Search for the biaxial strain in the (001) plane that brings the mean nearest-neighbour distance of Li2CN2 (I4/mmm) to 1.561 Å, within 0.001 Å. The values are calculated with PBEsol in Quantum ESPRESSO 7.5. The set of possible settings is fixed. It consists of -1, -0.5, 0, +0.5 and +1 %.

First run: 0 %, giving 1.563 Å. Because stretching a crystal usually moves its atoms apart and the current value is too high, the next setting to try is -1 %. This yields 1.559 Å. By a linear estimate the target lies near -0.50 %. The nearest setting available is -0.5 %. Result: 1.561 Å. That meets the tolerance, and the search stops after three runs.